For 12 crystals that contain hafnium, the question is which one has a formation energy of −1.6215 eV/atom, give or take 0.0500 eV/atom. The formation energy of each candidate is calculated in turn with r2SCAN in the unnamed code.

The following table lists the known mean atomic mass of each candidate.

\begin{tabular}{lrr}
\hline
candidate & structure & mean atomic mass (u) \\
\hline
HfZnBi & P4/mmm & 151.0 \\
Hf2AlC & R-3m & 99.0 \\
HfTa2NbN4 & Pmm2 & 86.2 \\
Zr3Hf2VN6 & C2 & 63.8 \\
Zr3HfN4 & Imm2 & 63.5 \\
HfMoCN & P3m1 & 75.1 \\
ZrHfO4 & I4\_1/a & 55.6 \\
HfNbN & P4/nmm & 95.1 \\
ZrHf3Si4Se2S2 & I4mm & 80.1 \\
ZrHfSi4 & P-1 & 63.7 \\
ZrHfMo4N6 & P312 & 61.5 \\
ZrHfTi2MoN5 & Cm & 53.1 \\
\hline
\end{tabular}

For crystals that contain hafnium, earlier results suggest that the formation energy is mostly higher where the mean atomic mass is higher. Candidates are chosen with this in mind.

Starting with Hf2AlC, the calculation gives −0.7604 eV/atom. Too high. The search turns to HfMoCN, whose mean atomic mass of 75.1 u is lower, and finds −0.6983 eV/atom. This does not fit the rule of thumb: the result for HfMoCN is further from the target, showing that mean atomic mass alone does not settle it. The search continues. With the result too high, ZrHfTi2MoN5 follows, having a lower mean atomic mass of 53.1 u. It gives −1.5924 eV/atom. This is the crystal that was looked for, so the search ends here.